Target: a density of 4.995 g/cm³ (within 0.010 g/cm³) for Ga2Ag2SeS3 (P1). The biaxial strain in the (001) plane is varied and each setting is calculated with PBEsol in VASP. The answer is limited to the computed settings, which are -1.2, 0, +1.2 and +2.4 %.

Starting at 0 %, the run gives 5.067 g/cm³. So far the value is too high. It is known that stretching a crystal usually lowers its density. Accordingly +2.4 % is tried next and yields 4.924 g/cm³. The last two results, joined by a straight line, point to about +1.2 %. At +1.2 %, the nearest setting, the result is 4.993 g/cm³. The result lies within the tolerance, and the search stops here.

All runs described above are listed below in the order in which they were made.

| strain (%) | density (g/cm³) |
|---|---|
| 0 | 5.067 |
| 2.4 | 4.924 |
| 1.2 | 4.993 |